Using PET-OMat-S in UPET, I searched for the strain along [001] under uniaxial stress that gives Ni3Au2Sn2 (C2/m) a transverse strain of 0.32 %, within 0.06 %. The available settings are -1.5, -0.75, +0.75 and +1.5 %, and I have no runs between them.

Starting at +1.5 %, I get -0.65 %.

The value so far is too low. Since a crystal that is stretched in one direction usually shrinks across it, I moved to +0.75 %, which gave -0.32 %.

From a straight line through the last two points, the target should lie at about -0.70 %. The closest setting I can use is -0.75 %, and it gives 0.32 %.

This falls within the tolerance, so I ended the search.